### Reaching a target density of states near the Fermi level in TiFe2BiO6 (R3) by varying the biaxial strain in the (0001) plane

We want the biaxial strain in the (0001) plane at which TiFe2BiO6 (R3) has a density of states near the Fermi level of 0.734 states/eV per atom. A deviation of up to 0.005 states/eV per atom is acceptable. The calculations use PBEsol in GPAW 26.7.0. Only the settings 0, +1.5, +3 and +4.5 % are open to us.

First run: at +4.5 %, the result is 0.666 states/eV per atom. The search starts at the edge of the range of settings. That first value is already too low. So every remaining candidate lies on one side. Next comes +1.5 %. The result is 0.768 states/eV per atom. The last two runs define a straight line. That line hits the target at roughly +2.5 %. The run at +3 %, the nearest setting, gives 0.736 states/eV per atom. That result is close enough to the target of 0.734 states/eV per atom. The search stops here.

The runs above are summarized in the table below. They appear in the order in which they were made.

```
strain (%)  DOS within 0.2 eV of the Fermi level (states/eV per atom)
4.5                                                             0.666
1.5                                                             0.768
3                                                               0.736
```